### Dependence of the maximum zone-centre phonon frequency without LO shift of ZrNbN2 (P-6m2) on the biaxial strain in the (0001) plane

Calculations with SevenNet-l3i5, performed in SevenNet 0.13.0, are used to find the biaxial strain in the (0001) plane at which ZrNbN2 (P-6m2) has a maximum zone-centre phonon frequency without LO shift of 757.22 cm⁻¹, allowing a deviation of 6.00 cm⁻¹. Calculations are available only at the settings -3, -1.5, 0, +1.5 and +3 %.

The initial run is made at +1.5 % and gives 686.78 cm⁻¹. The first result falls short of the target. To learn which way the value changes, a second run is made at +3 %, and it yields 648.84 cm⁻¹. The last two results, joined by a straight line, point to about -1.3 %. Since the nearest available setting is -1.5 %, the next run is made there. It gives 759.59 cm⁻¹. The target is met at -1.5 %, where the calculation gives 759.59 cm⁻¹. This took three runs.

Each run mentioned above appears in the table below, listed in the order of its calculation.

```
strain (%),"max. phonon at Γ, no LO shift (cm⁻¹)"
1.5,686.78
3,648.84
-1.5,759.59
```